Among 10 crystals that contain calcium, one with a mean nearest-neighbour distance of 2.94 Å, within 0.04 Å, was sought. Each candidate was calculated in turn with SCAN in GPAW 26.7.0.

The following table lists the mean atomic mass of each candidate, which was known before any calculation.

| candidate | structure | mean atomic mass (u) |
|---|---|---|
| CsRbCaZnBr6 | F-43m | 80.3 |
| CaPb3 | Cu3Au type | 165.4 |
| SrCaO2 | R-3m | 39.9 |
| Ca3ZnO4 | Pm-3m | 31.2 |
| CaC2 | I4/mmm | 21.4 |
| CaPb | P4/mmm | 123.6 |
| CaMg2As2 | P-3m1 | 47.7 |
| Ca2Zn2SeS3 | P3m1 | 48.3 |
| CaMgSe2 | P4/mmm | 55.6 |
| CaLiAs | P-6m2 | 40.6 |

Candidates were chosen using a trend seen in earlier results for crystals that contain calcium, where a higher mean atomic mass mostly came with a larger mean nearest-neighbour distance. The search began with CaMgSe2, whose mean nearest-neighbour distance came out as 2.86 Å. Since the value was too low, CsRbCaZnBr6 was calculated next, as its mean atomic mass of 80.3 u was higher. The result was 2.89 Å. A linear estimate from the last two results placed the target near a mean atomic mass of 121.5 u. The closest remaining candidate was CaPb, at 123.6 u, which gave 3.37 Å. The search closed without a result. From the values obtained and the rule that guided the choice of candidates, the mean atomic mass sought lay between 80.3 u and 123.6 u. Of the candidates still untried, none fell between these limits. Among the crystals computed, CsRbCaZnBr6 was closest, at 2.89 Å.